Electron affinity of SnC (zinc blende) as a function of thickness of a hydrogen-capped film with (110) faces

Calculations with r2SCAN in VASP 6.6.1 were run to find the thickness of a hydrogen-capped film with (110) faces that brings the electron affinity of SnC (zinc blende) to 2.258 eV, within 0.020 eV. Runs are restricted to 3.6, 5.3, 7.1 and 8.9 Å, and no intermediate settings can be computed.

Starting at 3.6 Å, the calculation yields 1.864 eV. A value that is too low, from a first run at an extreme setting, leaves settings on one side only. Next in line was 5.3 Å, which gave 2.246 eV. That is close enough to 2.258 eV, so the search stops after two runs.